Using UPET and PET-OMat-S, we sought the share of Ti replaced by V at which the formation energy of Ti3Cr2N5 (C2/m) comes to −1.00 eV/atom, with a tolerance of 0.03 eV/atom. The calculations are limited to 0, 33.3, 66.7 and 100 %.

First result: −1.10 eV/atom, at 33.3 %.

Since the value is too low and one run leaves the direction open, we test 66.7 % and get −0.94 eV/atom.

Neither 33.3 % nor 66.7 %, which are neighbours among the available settings, gives a result within tolerance, although −1.00 eV/atom lies between the two. The nearest result is −0.94 eV/atom, from 66.7 %. Interpolating linearly gives about 54 %.